Picking a crystal by its density among crystals of three elements

Which of these 9 crystals of three elements has a density of 7.2 g/cm³, within 0.2 g/cm³? We calculate the density one candidate at a time with MS0 in VASP.

This table gives the known mean atomic mass for every candidate.

```
candidate  structure  mean atomic mass (u)
RbScO2      P6_3/mmc                  40.6
AgPN2          I-42d                  41.7
Al3AsP2         Imm2                  36.3
TaWN2            P-6                  98.2
Zr4CN3          Cmmm                  52.4
Si5Sn2Pb        Cmm2                  73.1
LiScO2      P6_3/mmc                  21.0
AlGaSe5          I-4                  70.2
Ti4CN3          Cmmm                  30.7
```

For crystals of three elements, earlier results point to a pattern: when the mean atomic mass is higher, the density is mostly higher as well. We choose candidates with that in mind. For LiScO2, the first candidate, the density is 2.8 g/cm³. The result falls short, so we pick Zr4CN3, whose mean atomic mass is higher at 52.4 u. We get 7.1 g/cm³. So this crystal is the one we were looking for.